At what biaxial strain in the (0001) plane does Ga2InP3 (P3m1) have a volume per atom of 22.05 Å³, within 0.02 Å³? PBEsol+D3(BJ) runs in GPAW 26.7.0 are used to find out. The available settings are 0, +0.5, +1 and +1.5 %, and nothing in between can be run.

A first calculation at 0 % returns 21.58 Å³. Current value: too low. It is known that stretching a crystal usually gives it more volume. Accordingly, +0.5 % comes next and gives 21.73 Å³. By a linear estimate, the target lies near +1.57 %. The next run uses the nearest setting, +1.5 %, and returns 22.04 Å³. That is within the tolerance of the target, so the search ends.